My aim is a crystal among 13 crystals that contain zirconium with a density of 5.1 g/cm³, give or take 0.2 g/cm³. I run MACE-MPA-0+D3(BJ) calculations in MACE 0.3.16 for one candidate after another.

The following table lists the known mean atomic mass for each candidate.

```
candidate	structure	mean atomic mass (u)
NaLaZr2O6	Fm-3m	44.0
ZrPtSi	Pnma	104.8
Ba2ZrHf3Sn2O12	Cm	66.5
ZrHfTiSiSe8	I-4	81.5
ZrPtSe2S2	Pm	84.7
ZrSn3Se8	P-3m1	89.9
Sr2ZrHfO6	I4/m	54.1
Zr2TiSiO8	I-4	32.2
ZrHf4Se10	C2/m	106.3
ZrHfW2N4O4	Cm	63.1
ZrHf5N6O3	Cm	74.4
Zr3Si3N8	P-6	33.6
Sr2ZrPbO6	P4/mmm	57.0
```

Among crystals that contain zirconium, earlier results show that a higher mean atomic mass mostly goes with a higher density. I let this guide which candidate to try.

The first calculation, for Zr3Si3N8, gives 4.2 g/cm³. Since the result is too low, I moved to NaLaZr2O6, whose mean atomic mass is higher at 44.0 u. The result is 5.2 g/cm³. With this result, I have found the crystal I was looking for, after two runs.